Determination of the biaxial strain in its plane at which Sb2Te2S (single layer) attains a specified mean nearest-neighbour distance

The aim is a mean nearest-neighbour distance of 2.8792 Å (tolerance 0.0010 Å) for Sb2Te2S (single layer), to be reached by adjusting the biaxial strain in its plane. All runs are carried out with Quantum ESPRESSO 7.5 at the PBEsol level. Calculations are available only at the settings -0.75, 0, +0.75 and +1.5 %.

The search is begun at +1.5 %, where 2.8994 Å is found.

A value that is too high has been obtained up to this point. Given that stretching a crystal usually moves its atoms apart, the next run is made at +0.75 %. The result is 2.8929 Å.

On a straight line through the last two results the target lies near -0.83 %. This is approximated by -0.75 %, which gives 2.8793 Å.

Agreement with the target within the tolerance is reached, and the search is closed, three runs having been made.